Tuning the lattice parameter b of BaSrTi2O6 (Pm) through the pressure

Our aim is a lattice parameter b of 3.9303 Å for BaSrTi2O6 (Pm), within 0.0010 Å, by choosing the pressure. We find the right setting through PBE calculations done with Quantum ESPRESSO 7.5. Only the following settings can be computed: 0, 2, 4 and 6 GPa.

Our starting point is 0 GPa. There the result is 3.9545 Å. The result is too high. Physics helps with the next choice here: pressure usually shortens the lattice parameters. Following this, we move to 2 GPa, which gives 3.9482 Å. If we draw a straight line through the last two results, it meets the target near 7.7 GPa. We therefore run at 6 GPa, the closest available setting, and obtain 3.9309 Å. The result is within the tolerance of the target value, so no further runs are needed. In total the search took three runs.